# Going through films with (100) faces for one with the wanted ionisation energy

Goal: find which of 10 films with (100) faces has an ionisation energy of 7.2 eV, within 0.1 eV. We calculate the ionisation energy one candidate at a time with PBEsol in GPAW. Below is the band gap per candidate, as found in earlier calculations.

```
candidate       crystal structure              film  band gap (eV)
NbSi2BiO8(100)              I-4m2             3.4 Å           1.19
HfTiO4(100)                 I-4m2             3.9 Å           3.69
BaZnSO(100)                  Cmcm             5.9 Å           2.01
GeSn(100)                    Pmma  10.8 Å, H-capped           0.40
PbSnS2(100)                  C2/m             8.2 Å           0.95
CsAuBr3(100)               I4/mmm             7.6 Å           1.43
ZnCdO2(100)                Pmn2_1             6.8 Å           0.90
LiCuS2(100)                  Pnnm             5.8 Å           0.94
MgAs2O6(100)             P4_2/mnm             6.7 Å           2.17
Sr4BiSb(100)                 I4mm             5.0 Å           0.16
```

In earlier results for films with (100) faces, those with a larger band gap mostly showed a higher ionisation energy. So we lean on the band gap when choosing.

Run 1 is CsAuBr3(100), and the ionisation energy comes out as 6.4 eV. Below target. Next is BaZnSO(100), with a larger band gap (2.01 eV). Result: 4.6 eV. That went the wrong way for BaZnSO(100). Band gap clearly isn't the whole story, but the search goes on. To bring the value up toward the target, we try HfTiO4(100), with a larger band gap of 3.69 eV. The result is 7.2 eV. This one fits 7.2 eV within the tolerance, so the search ends here after three runs.